Calculations with PET-OMat-S in UPET were used to determine at which biaxial strain in the (0001) plane the volume per atom of Zr3Ag4Ge2 (P-62m) comes to 18.73 Å³, within 0.02 Å³. Runs are available at -3, -2, -1 and 0 % and at no other settings, which means the setting in question can only be one of these.

Starting at 0 %, the calculation gives 18.85 Å³. It is known that stretching a crystal usually gives it more volume. With the current value too high, this pointed the search toward -2 %, and the run there gave 18.60 Å³. Drawing a straight line through the two most recent points puts the target at roughly -1.0 %, and the run at -1 %, the nearest available setting, yields 18.73 Å³. This satisfies the tolerance, and the search is complete.